### Finding the biaxial strain in its plane that gives Ca2CuBr2O2 (single layer) a wanted mean nearest-neighbour distance

At which biaxial strain in its plane does the mean nearest-neighbour distance of Ca2CuBr2O2 (single layer) reach 2.3779 Å, within 0.0005 Å? We answer this with PET-OMAD-S calculations in UPET 0.3.1. Only the settings 0, +0.8, +1.6 and +2.4 % are available for runs.

We start at 0 % and get 2.3683 Å. The current value is too low. Since stretching a crystal usually moves its atoms apart, we choose +1.6 %, and the result is 2.3749 Å. Draw a straight line through the last two results: it hits the target near +2.33 %. The nearest setting we can use is +2.4 %, and it gives 2.3781 Å. This meets the target within the tolerance, and the search ends.